## Biaxial strain in the (100) plane as a control parameter for the band gap of Cd3PbSe2S2 (Cm)

For Cd3PbSe2S2 (Cm), the biaxial strain in the (100) plane is sought at which the band gap comes to 0.36 eV, with a tolerance of 0.02 eV. Each run is a PBEsol calculation in VASP. Calculations are available only at -2, -1, 0, +1 and +2 %.

A first calculation at +2 % yields 0.29 eV. A value that is too low at the extreme setting of the range leaves only one direction open. The search continued with 0 % and obtained 0.44 eV. A straight line through the last two runs reaches the target at about +1.1 %. The nearest available setting is +1 %, which gives 0.37 eV. With this result inside the tolerance, the search is complete.